The aim is to find the shear strain between [110] and [001] at which BeTe (zinc blende) has a minimum direct gap of 2.77 eV, within 0.04 eV. The minimum direct gap is calculated with PBEsol in Elk 10.4.9. The geometries had been relaxed with HSE06 before the present calculations. For this search, runs are limited to 0, +2.25, +4.5 and +6.75 %.

The first run, at 0 %, gives 3.62 eV. The first run used the outermost setting and gave a value that is too high. Only settings on one side remain, so the next run uses +2.25 %. It gives 3.36 eV. The last two runs define a straight line that meets the target at about +7.4 %. At +6.75 %, the nearest setting available, the result is 2.80 eV. The result matches 2.77 eV within the tolerance. The search ends here.

All runs are collected in the following table in chronological order.

```
strain (%)  minimum direct gap (eV)
0                              3.62
2.25                           3.36
6.75                           2.80
```